## Band gap of Ga3InN4 (Cm) as a function of share of In replaced by Al

This search uses HSE06@PBE in GPAW to find out at which share of In replaced by Al the band gap of Ga3InN4 (Cm) comes to 3.70 eV, within 0.08 eV. The structures used here had been relaxed beforehand with a different method, PBEsol. Runs can be done only at 0, 33.3, 66.7 and 100 %, and at no other settings.

At 0 %, the first result is 2.17 eV. Run one used an extreme setting, and its value was too low. That leaves settings on one side only, and 66.7 % comes next, giving 3.26 eV.

Using a straight line through the two latest runs, the estimate is about 94 %. The nearest setting available is 100 %. Result: 3.74 eV. This result is within tolerance, and the search is done.